## The biaxial strain in the (110) plane at which Ge (diamond) reaches a chosen volume per atom

I looked for the biaxial strain in the (110) plane at which Ge (diamond) has a volume per atom of 22.40 Å³, allowing 0.02 Å³ either way, using OFR2 in VASP. The calculations can only be carried out at -1.5, -1, -0.5 and 0 %, so the answer is limited to these settings.

A first run at 0 % gave a value of 22.57 Å³. It is known that stretching a crystal usually gives it more volume. As the value was too high, the next run used -0.5 %, and the result was 22.41 Å³. As this is within the tolerance, no further runs were needed. The search took two runs in total.